**Finding a crystal with a set density of states near the Fermi level among crystals of space group P3m1**

The question was which of 9 crystals of space group P3m1 has a density of states near the Fermi level of 0.821 states/eV per atom, within 0.020 states/eV per atom. We calculated the density of states near the Fermi level for one candidate at a time with PBE in GPAW.

The volume per atom of each candidate was already known from earlier calculations and is listed below.

```
candidate   volume per atom (Å³)
ZnAl2GeC                   17.03
VInSnC                     20.07
HfTa3As2C2                 14.88
Al2GePbC                   19.29
CdSnN2                     16.21
In3NiCu                    18.91
InCo2Cu                    14.28
CuAuPd3Sn                  16.24
Ge2Sn                      27.87
```

Earlier results had shown that, for crystals of space group P3m1, the volume per atom and density of states near the Fermi level mostly move in opposite directions, a larger volume per atom going with a lower density of states near the Fermi level. This informed the choice.

1. The search began with In3NiCu. Its density of states near the Fermi level was 0.257 states/eV per atom.
2. This was too low, so a crystal with a smaller volume per atom came next: InCo2Cu, whose volume per atom is 14.28 Å³. It gave 0.813 states/eV per atom.

The target was met by InCo2Cu at 0.813 states/eV per atom.